The task was to find the share of Cd replaced by Ga at which the mean nearest-neighbour distance of NaCd3 (Fm-3m) reached 3.0879 Å, within 0.0070 Å. This was determined with PBE calculations in GPAW. Only the settings 0, 33.3, 66.7 and 100 % were available for runs.

A first calculation at 100 % returned 2.9663 Å. Since the first run was already at the limit of the range and gave too low a value, the remaining settings all lay in one direction. 33.3 % was selected next. Result: 3.0737 Å. The change was in the right direction but too small. A run further on, at 0 %, gave 3.1086 Å. No setting met the tolerance. The target of 3.0879 Å lay between the results for the neighbouring settings 0 % and 33.3 %, but neither result was close enough. The closest was 33.3 %, with 3.0737 Å. Linear interpolation between the two put the target at about 20 %.